Setting the volume per atom of TiSnPb2O6 (I4mm) by varying the strain along [100] under uniaxial stress

The volume per atom of TiSnPb2O6 (I4mm) depends on the strain along [100] under uniaxial stress. Runs with SevenNet-l3i5 in SevenNet are used to find where it comes to 13.591 Å³, within 0.010 Å³. Runs can only be done at -2, -1, 0, +1 and +2 %. Nothing in between is available.

The first run, at 0 %, gives 13.464 Å³. We know that stretching a crystal usually gives it more volume. With the value so far too low, the next setting to try is +2 %. It gives 13.589 Å³. This lies within the tolerance, and the search ends.